This example searches among 11 crystals of space group C2/m. The goal is a minimum direct gap of 1.450 eV, within 0.080 eV. Each run calculates one candidate with WC in SIESTA 5.4.2. All structures were first relaxed. This was done with r2SCAN. We start from the mean atomic mass, which is known for all candidates:

| candidate | mean atomic mass (u) |
|---|---|
| Ti3SnO8 | 32.5 |
| Zr3SnO8 | 43.4 |
| YInN2 | 57.9 |
| ScGaN2 | 35.7 |
| YAlN2 | 36.0 |
| Hf3SnO8 | 65.2 |
| YGaN2 | 46.7 |
| Zr3HfSe8 | 90.3 |
| ScInN2 | 46.9 |
| Sn2Te5 | 125.1 |
| Mg4ZnO5 | 24.3 |

What do earlier results tell us? For crystals of space group C2/m, the minimum direct gap is mostly smaller when the mean atomic mass is higher. We pick candidates with this in mind.

1. First we calculate Mg4ZnO5. This gives 3.980 eV.
2. Too high. We move to a higher mean atomic mass and choose Sn2Te5 (125.1 u). This gives 0.526 eV.
3. By a linear estimate, the target needs a mean atomic mass of about 98.1 u. The nearest crystal left is Zr3HfSe8, with 90.3 u. Its value is 0.299 eV.
4. For Zr3HfSe8 the value moved the wrong way. The rule of thumb fails here. The mean atomic mass alone does not decide the result. We continue. We are too low. A crystal with a lower mean atomic mass should help. YInN2 has 57.9 u and gives 1.288 eV.
5. A straight line through the last two results puts the target at a mean atomic mass of about 52.6 u. Of the crystals left, ScInN2 comes nearest, with 46.9 u. It gives 1.401 eV.

This is the crystal sought. We found it after five runs.